For YCuSO (Pmm2), we look for the biaxial strain in the (001) plane at which the maximum zone-centre phonon frequency without LO shift comes to 363.57 cm⁻¹ within 2.00 cm⁻¹. All runs use MACE-MPA-0 and are done in MACE. Runs can be done at 0, +0.8, +1.6 and +2.4 %, but not at any setting in between or beyond.

The search begins at +0.8 %, with a result of 394.14 cm⁻¹. That is too high, and one run does not show which way to go, so a second run is made at 0 %. It gives 410.55 cm⁻¹. A straight line through the last two runs reaches the target at about +2.29 %. The nearest available setting is +2.4 %, which gives 362.21 cm⁻¹. That is close enough to the target of 363.57 cm⁻¹, so the search ends after three runs.

All runs from this study are collected in the following table, from first to last.

```
strain (%)  max. phonon at Γ, no LO shift (cm⁻¹)
0.8                                       394.14
0                                         410.55
2.4                                       362.21
```